A search over crystals of space group Cmmm for a given density of states near the Fermi level

The task is to pick out, from 13 crystals of space group Cmmm, a crystal whose density of states near the Fermi level is 0.51 states/eV per atom within 0.03 states/eV per atom. Each candidate is calculated in turn with SCAN, using VASP. The mean atomic mass of each candidate is already known and is listed below.

```json
[
  {"candidate": "TaW", "mean atomic mass (u)": 182.4},
  {"candidate": "TiAl6W", "mean atomic mass (u)": 49.2},
  {"candidate": "AlWO4", "mean atomic mass (u)": 45.8},
  {"candidate": "FeCo", "mean atomic mass (u)": 57.4},
  {"candidate": "MgW", "mean atomic mass (u)": 104.1},
  {"candidate": "TaAg", "mean atomic mass (u)": 144.4},
  {"candidate": "AlWSe4", "mean atomic mass (u)": 87.8},
  {"candidate": "VW", "mean atomic mass (u)": 117.4},
  {"candidate": "TiW", "mean atomic mass (u)": 115.9},
  {"candidate": "NbAg", "mean atomic mass (u)": 100.4},
  {"candidate": "NbMo", "mean atomic mass (u)": 94.4},
  {"candidate": "NbW", "mean atomic mass (u)": 138.4},
  {"candidate": "FeCo3", "mean atomic mass (u)": 58.2}
]
```

Among crystals of space group Cmmm, a higher mean atomic mass has mostly gone with a higher density of states near the Fermi level in earlier results. That helped decide which candidate to try.

Starting with TiAl6W, the result was 0.21 states/eV per atom.

Too low, so the search moved to a higher mean atomic mass. The next candidate, NbMo with 94.4 u, gave 0.60 states/eV per atom.

A straight line through the last two results puts the target at a mean atomic mass of about 84.0 u. Of the candidates left, AlWSe4 comes nearest, at 87.8 u, and it gave 0.64 states/eV per atom.

With AlWSe4, the result went the wrong way, which shows that the mean atomic mass doesn't decide everything. I continued the search. Since the result is above the target, I moved to a lower mean atomic mass and took FeCo3 (58.2 u), which gave 0.55 states/eV per atom.

Too high, so the search moved to a lower mean atomic mass. The next candidate, FeCo with 57.4 u, gave 0.48 states/eV per atom.

That matches the target of 0.51 states/eV per atom within the tolerance, so this is the crystal I was looking for. It took five runs to find it.